We want the mean nearest-neighbour distance of Sn3PbSe4 (Pm-3m) to come to 2.968 Å, within 0.005 Å, and ask which share of Se replaced by S achieves this. The answer comes from PET-OMat-S calculations in UPET. Only the settings 0, 25, 50, 75 and 100 % are open to calculation, and no values in between can be tried.

At 100 %, the starting point, the result is 2.945 Å. An extreme setting was used first, and it produced a value below what we want. The search can only go one way from there. The next run, with 50 %, gives 2.999 Å. A straight line through the last two runs reaches the target at about 79 %. The nearest setting available is 75 %, which gives 2.971 Å. This meets the tolerance, and no further runs are needed.